Which of 11 crystals that contain carbon has a mean nearest-neighbour distance of 1.41 Å, to within 0.04 Å? To answer this, the mean nearest-neighbour distance is calculated for one candidate at a time, with MACE-MPA-0 in MACE.

The mean atomic mass of each candidate is known already. The values are these:

```
candidate,mean atomic mass (u)
Nb4AlCdC2 (P-6m2),66.9
HfTa2C3 (I4/mmm),96.1
Ge3Pb2C (P3m1),107.4
TaNb2VC3 (R3m),64.8
Nb2Si3C5 (R3m),33.0
ZrC2O6 (C222),23.5
WC (WC type),97.9
CrC (WC type),32.0
CO2 (C222_1),14.7
VGaC2 (P6_3mc),36.2
Lu2CoIrC2 (Pmmm),104.2
```

Within crystals that contain carbon, earlier calculations suggest that a higher mean atomic mass usually comes with a larger mean nearest-neighbour distance. That tendency guides which candidate is tried next.

The search begins with Lu2CoIrC2, for which the calculation gives 2.04 Å.

As the result lies above the target, the next choice is VGaC2, with a lower mean atomic mass of 36.2 u. It gives 1.92 Å.

That is too high, so the next candidate is a crystal with a lower mean atomic mass: ZrC2O6, whose mean atomic mass is 23.5 u. It gives 1.45 Å.

This crystal meets the requirement, and the search is complete.